Here the question is at what biaxial strain in the (0001) plane the maximum zone-centre phonon frequency without LO shift of ZnNiSe2 (R-3m) comes to 201 cm⁻¹ within 1 cm⁻¹, and it is answered by PBE calculations run in the unnamed plane-wave code. At -2.4, -1.6, -0.8 and 0 %, and at no other setting, runs could be performed.

A value of 195 cm⁻¹ is obtained in the first run, at 0 %.

Here the opening run sat at a limit of the range and came out too low. The search therefore turns to the remaining side, where -0.8 % gives 200 cm⁻¹. The search stops at -0.8 %, which gives 200 cm⁻¹ and so meets the target.